Tuning the mean nearest-neighbour distance of MoP (WC type) through the pressure

Which pressure brings the mean nearest-neighbour distance of MoP (WC type) to 2.41 Å, give or take 0.01 Å? The answer comes from PET-OMAD-S calculations in UPET 0.3.1. Results are available for 0, 4, 8 and 16 GPa, and nowhere in between.

First, at 4 GPa: 2.43 Å.

It is known that pressure usually brings the atoms closer together. With the current value too high, the next setting is 8 GPa, and it gives 2.41 Å. Since this lies within the tolerance of the target, no further runs are needed.